## Searching crystals of space group Cmmm for a wanted bulk modulus

The goal is to find, among 8 crystals of space group Cmmm, one with a bulk modulus of 263.20 GPa to within 5.00 GPa. We compute the bulk modulus candidate by candidate, using r2SCAN in the unnamed plane-wave code. So we start from what earlier calculations give for the mean nearest-neighbour distance of each candidate:

| candidate | mean nearest-neighbour distance (Å) |
|---|---|
| ThVB4 | 2.028 |
| NbMo3 | 2.719 |
| SnSiO4 | 1.833 |
| AgMo3 | 2.706 |
| Mn3Cd2Re3Ge4 | 2.582 |
| In3Pb | 3.291 |
| TiSi2SnO8 | 1.826 |
| TiNbMo2 | 2.707 |

Earlier results for crystals of space group Cmmm show that those with a larger mean nearest-neighbour distance mostly have a lower bulk modulus, so we use that to choose. The first candidate is AgMo3, and it gives 209.63 GPa. This undershoots. The search turns to Mn3Cd2Re3Ge4, whose mean nearest-neighbour distance is smaller at 2.582 Å. The result is 135.87 GPa. That didn't go as expected. With Mn3Cd2Re3Ge4 we landed further from the target, so clearly the mean nearest-neighbour distance isn't all that matters. Since the value is too low, the search moves to TiSi2SnO8, whose mean nearest-neighbour distance is smaller at 1.826 Å. Its result is 264.41 GPa. Finally, TiSi2SnO8 comes out at 264.41 GPa, close enough to 263.20 GPa, and we stop after three runs.